For GeSnN2 (Ima2), the biaxial strain in the (001) plane is changed until the strain normal to the plane is -0.374 %, within 0.040 %. All runs are done with PBE in VASP. Only the values -1, -0.5, +0.5 and +1 % can be sampled in the calculations.

We start at -0.5 %. The result is 0.204 %. The value so far is too high. We know that a crystal that is stretched in a plane usually gets thinner across it. The next run therefore used +1 %. It gave -0.393 %. This value is close enough to the target. The search is complete after two runs.